Let us find the uniaxial strain along z at which KZnF3 (cubic perovskite) reaches a band gap of 3.69 eV, to within 0.01 eV. We try settings one at a time, calculating each with the unnamed code at the PBEsol level. The available settings are limited to 0, +0.6, +1.2, +1.8 and +3 %.

We start at 0 %. The result is 3.71 eV. We began at one end of the range and got a value above the target. The search can only continue in one direction now. Trying +0.6 % gives 3.68 eV. The result falls within the tolerance, so the search is finished after two runs.